### A chosen volume per atom for Sb8Se5S7 (Pm), reached by varying the share of Se replaced by Te

We look for the share of Se replaced by Te that brings the volume per atom of Sb8Se5S7 (Pm) to 24.726 Å³ (tolerance 0.100 Å³), calculating with PBE+D3(BJ) in VASP. Calculations can be done at 0, 20, 60, 80 and 100 % and at no other setting.

A first run at 80 % comes out at 26.507 Å³.

The value is above the target. To see which way the setting acts, we try 20 % and get 25.184 Å³.

The direction is right but the step was too short. Going further, to 0 %, gives 24.695 Å³.

That matches 24.726 Å³ within the tolerance, so no more runs are needed.

For exactly 24.726 Å³, interpolation between the runs gives roughly 1.3 %.